The hunt through crystals that contain vanadium for a given density of states at the Fermi level

Which of 13 crystals that contain vanadium has a density of states at the Fermi level of 0.69 states/eV per atom, within 0.03 states/eV per atom? To find out, the density of states at the Fermi level is calculated with LDA in the unnamed plane-wave code, one candidate at a time.

The following table lists the volume per atom of the candidates, known from earlier calculations.

| candidate | volume per atom (Å³) |
|---|---|
| VH (rock salt) | 7.24 |
| VN (rock salt) | 8.25 |
| VC (P6_3/mmc) | 10.05 |
| VSi (rock salt) | 13.75 |
| TiVPb2S6 (Pmm2) | 21.18 |
| VC (rock salt) | 8.54 |
| VC (NiAs type) | 8.94 |
| TiVPb2O6 (Pmm2) | 11.39 |
| VO (rock salt) | 8.52 |
| VB (rock salt) | 9.32 |
| VC (WC type) | 8.81 |
| VNiCu (Imm2) | 10.99 |
| TiVPb2Se6 (Pmm2) | 24.65 |

Earlier results for crystals that contain vanadium show that those with a larger volume per atom mostly have a lower density of states at the Fermi level. This guides the choice of the next candidate. The search starts with TiVPb2O6, whose density of states at the Fermi level turns out to be 0.29 states/eV per atom. The result lies below the target. We move to a crystal with a smaller volume per atom, VH (7.24 Å³), and get 0.79 states/eV per atom. A straight-line estimate from the last two runs calls for a volume per atom of around 8.07 Å³. Next comes VN, the nearest remaining candidate at 8.25 Å³, which gives 0.83 states/eV per atom. Contrary to the rule of thumb, VN lands further from the target, a sign that volume per atom alone does not decide the outcome. We go on. Since the result is too high, the search turns to VNiCu, whose volume per atom is larger at 10.99 Å³. Its result is 0.67 states/eV per atom. That is close enough to the target to end the search, after four runs, with this crystal.